Among 9 films with (100) faces, the aim is to find one whose ionisation energy equals 5.806 eV to within 0.100 eV. Candidates are calculated one after another with HSE06 in VASP. The structures were taken from an earlier relaxation with PBE. The following table reports the band gap of each candidate from earlier calculations.

```
candidate      crystal structure    film  band gap (eV)
Cu3I2Br(100)                Imm2   8.5 Å          2.950
Sn2SeS(100)               Pmn2_1   4.1 Å          1.457
ScGaO3(100)                 C2/m  12.7 Å          5.139
LaVO4(100)              I4_1/amd  11.3 Å          4.337
WO3(100)                  P4/ncc  13.4 Å          2.150
Ga2InAs3(100)              I-4m2  10.4 Å          1.363
MgZnTe2(100)              Pmn2_1   8.9 Å          3.106
CdSO4(100)                Pmn2_1   6.6 Å          4.700
SrZrO3(100)                 Pnma  11.8 Å          5.145
```

The choice of candidates is guided by earlier results for films with (100) faces, in which a larger band gap mostly coincides with a higher ionisation energy.

The search starts with ScGaO3(100), whose ionisation energy comes out as 7.617 eV. Too high a value calls for a smaller band gap, so MgZnTe2(100) (3.106 eV) follows. It gives 6.156 eV. The last two results, joined by a straight line, point to a band gap of about 2.619 eV. Cu3I2Br(100), with 2.950 eV, is the closest remaining candidate and gives 5.793 eV. The crystal therefore meets the requirement, and no further candidate is examined.